**The biaxial strain in the (001) plane at which FeNi3 (Cu3Au type) reaches a target maximum zone-centre phonon frequency without LO shift**

To find the biaxial strain in the (001) plane giving FeNi3 (Cu3Au type) a maximum zone-centre phonon frequency without LO shift of 305.46 cm⁻¹ (tolerance 2.00 cm⁻¹), a series of HSE06 calculations was carried out in the unnamed plane-wave code. Runs can be carried out at -1.2, 0, +1.2 and +2.4 %, and nowhere in between.

Starting at 0 %, the result is 301.83 cm⁻¹.

The value is below the target. One run alone does not indicate the direction, so a second is made at +2.4 %, giving 299.02 cm⁻¹.

The last step went the wrong way, so the next run is at −1.2 %, on the other side. It gives 309.83 cm⁻¹.

No available setting reaches 305.46 cm⁻¹ within the tolerance. The adjacent settings −1.2 % and 0 % give results on either side of it. Setting 0 % is the closer, with 301.83 cm⁻¹, and a linear estimate between the two gives about −0.5 %.

Each calculation mentioned above appears in the following table, ordered as it was run.

```
strain (%)  max. phonon at Γ, no LO shift (cm⁻¹)
0                                         301.83
2.4                                       299.02
−1.2                                      309.83
```